### Searching among crystals of space group P6_3/mmc for a crystal with a target effective electron mass

This experiment searches 8 crystals of space group P6_3/mmc for an effective electron mass of 0.28 mₑ, allowing 0.01 mₑ either way. Each candidate is calculated separately with PBE+D3(BJ), using CP2K 2026.2. Structural relaxation was not part of these runs. It had been done before, with PBEsol.

The table below summarises the minimum direct gap for each candidate, taken from earlier calculations.

| candidate | minimum direct gap (eV) |
|---|---|
| SiO2 | 5.401 |
| Li3Sb | 1.927 |
| Li3As | 1.974 |
| Li3N | 2.196 |
| SnO2 | 1.600 |
| Li3P | 2.183 |
| GeO2 | 2.849 |
| Zn2GaInO5 | 1.266 |

For crystals of space group P6_3/mmc, earlier results suggest that the minimum direct gap and the effective electron mass mostly rise together. Candidates with a larger minimum direct gap are therefore expected to have a larger effective electron mass.

The first candidate is Li3N, with an effective electron mass of 0.31 mₑ.

The value is too high, so the search turns to a smaller minimum direct gap: Li3Sb, at 1.927 eV, gives 0.26 mₑ.

From the last two points, a straight line suggests a minimum direct gap of about 2.035 eV. Among those left, Li3As is closest at 1.974 eV. Its result is 0.29 mₑ.

With this the search is complete. This crystal meets the target of 0.28 mₑ within the tolerance.